Which of 10 crystals of space group Pmm2 has an effective electron mass of 0.606 mₑ, within 0.020 mₑ? The effective electron mass is calculated one candidate at a time with r2SCAN in VASP 6.6.1. All structures had first been relaxed using PBEsol. The table below lists the band gap of each candidate from earlier calculations.

| candidate | band gap (eV) |
|---|---|
| ScTaPb2O6 | 3.06 |
| YAl2GaN4 | 0.73 |
| ScAl2InSb4 | 0.96 |
| Al5InAs4P2 | 1.57 |
| Ba3ZrTi2O9 | 2.59 |
| KLaZr2O6 | 3.81 |
| ZrSnPb2O6 | 2.78 |
| Ca2HfSnO6 | 3.95 |
| KHf2BiO6 | 3.87 |
| Si3Ge3SnC | 0.30 |

For crystals of space group Pmm2, a larger band gap mostly goes with a larger effective electron mass. The choice of candidate follows this.

1. A first calculation on KHf2BiO6 gives 1.206 mₑ.
2. The result exceeds the target. We move to ScAl2InSb4, with a smaller band gap of 0.96 eV, and get 0.593 mₑ.

This is the crystal sought. The search ends after two runs.